The question was which of 8 crystals of space group P3m1 that contain carbon had an effective hole mass of 0.51 mₑ, within 0.02 mₑ. The effective hole mass was calculated for one candidate at a time with GFN1-xTB in tblite. The minimum direct gap of each candidate, known from earlier calculations, was as follows.

```
candidate	minimum direct gap (eV)
Ge5PbC6	1.846
HfSi7C8	1.371
GeC	3.017
GeC5	1.693
TiGe3C4	1.316
TiSi5C6	0.858
TiSi4C5	0.877
Si7GeC8	3.217
```

For crystals of space group P3m1 that contain carbon, earlier results indicated that the effective hole mass was mostly smaller where the minimum direct gap was larger. This rule guided the search.

The first candidate was Ge5PbC6, whose effective hole mass came out as 0.89 mₑ.

The result was too high, so a crystal with a larger minimum direct gap was taken next: GeC, whose minimum direct gap is 3.017 eV. It gave 0.50 mₑ.

This crystal matched the target of 0.51 mₑ, and the search was ended after two runs.